Using PBEsol in ABINIT 10.8.3, we search for the share of P replaced by Sb at which the lattice parameter b of AlGaAsP (R3m) equals 4.1334 Å within 0.0200 Å. Calculations can be run at 0, 33.3, 66.7 and 100 % and at no other settings.

Starting at 66.7 % gives 4.0904 Å.

The value is too low, but a single run cannot tell which way to move. At 100 % we get 4.1684 Å.

Outcome: no suitable setting. The results for the neighbours 66.7 % and 100 % enclose 4.1334 Å, both outside the tolerance. 100 % is closest, giving 4.1684 Å. The line through both results meets the target at roughly 85 %.